Finding the pressure that gives HfMoN2 (P-6m2) a chosen maximum zone-centre phonon frequency without LO shift

We ask at which pressure the maximum zone-centre phonon frequency without LO shift of HfMoN2 (P-6m2) reaches 551.24 cm⁻¹, within 2.00 cm⁻¹, and answer with PBEsol calculations in VASP. The answer has to come from a fixed set of settings, because runs are possible only at 0, 3, 6, 9 and 12 GPa.

We begin at 12 GPa, which gives 596.05 cm⁻¹. Our first choice is the setting at one end of the range, and the result is too high. Only one side is left to search. We continue with 6 GPa, which gives 574.58 cm⁻¹.

The last two runs, joined by a straight line, put the target at about -0.5 GPa. We take 0 GPa as the nearest setting and find 551.89 cm⁻¹. This is within the tolerance, so the search stops here.